# Using the share of La replaced by Pb to bring the linear thermal expansion coefficient at 300 K of LaS (rock salt) to a chosen value

What we set out to find was the share of La replaced by Pb that brought the linear thermal expansion coefficient at 300 K of LaS (rock salt) to 12.19 ×10⁻⁶/K within 0.50 ×10⁻⁶/K, using PBEsol calculations in VASP. Only the settings 0, 25, 50, 75 and 100 % are admissible for the calculations.

Our first try was at 50 %, which came out at 14.75 ×10⁻⁶/K. Since the result was too high and one run said nothing about the direction, the next run went at 75 %. It came out at 16.66 ×10⁻⁶/K. Joining the last two results with a straight line pointed to about 16 % for the target. The run at 25 %, the nearest available setting, gave 11.86 ×10⁻⁶/K. This was close enough to 12.19 ×10⁻⁶/K, so no further runs were needed.